# Setting the mean nearest-neighbour distance of GaIn3N4 (Cm) through control of biaxial strain in the (100) plane

Calculations with SevenNet-l3i5+D3(BJ) in SevenNet serve to establish the biaxial strain in the (100) plane at which GaIn3N4 (Cm) attains a mean nearest-neighbour distance of 2.042 Å, within 0.002 Å. The available runs are restricted to the settings -2.4, -1.2, 0, +1.2 and +2.4 %.

At 0 %, the first run yields 2.060 Å. It is known that stretching a crystal usually moves its atoms apart. With the present value too high, the appropriate next setting is -2.4 %, and it gives 2.041 Å. The value is within the tolerance of the target, so the search stops here, after two runs in total.